To identify which of 14 crystals that contain arsenic has an estimated Vickers hardness of 3.4 GPa within 0.1 GPa, we calculate the candidates one at a time with MACE-MPA-0 in MACE 0.3.16.

Earlier calculations provide the bulk modulus for every candidate, as the following table shows.

| candidate | structure | bulk modulus (GPa) |
|---|---|---|
| Al4AsP3 | P-43m | 95 |
| Ga3BAs4 | P-43m | 72 |
| Al8AsP7 | R3 | 81 |
| In4As3P | I-42m | 57 |
| AlGa2As2N | Pm | 71 |
| Al3BSb2As2 | Pmm2 | 68 |
| Al4As3P | I-42m | 89 |
| AlB5As2P4 | Cm | 134 |
| Al3Ga2AsP4 | R3m | 88 |
| In6Sb5As | Cm | 42 |
| Ga2AsP | P-4m2 | 76 |
| Al3Ga3As5N | Pmm2 | 73 |
| In4SbAs3 | P-43m | 47 |
| GaIn2AsN2 | Imm2 | 91 |

We rely on earlier results for crystals that contain arsenic, in which a higher bulk modulus mostly accompanies a higher estimated Vickers hardness, to select among the candidates.

We start with Al4AsP3, whose estimated Vickers hardness comes out at 6.5 GPa.

Since the result is too high, the next candidate has a lower bulk modulus. For In4As3P (57 GPa), we obtain 3.5 GPa.

This crystal therefore matches the target of 3.4 GPa, and the search stops after two runs.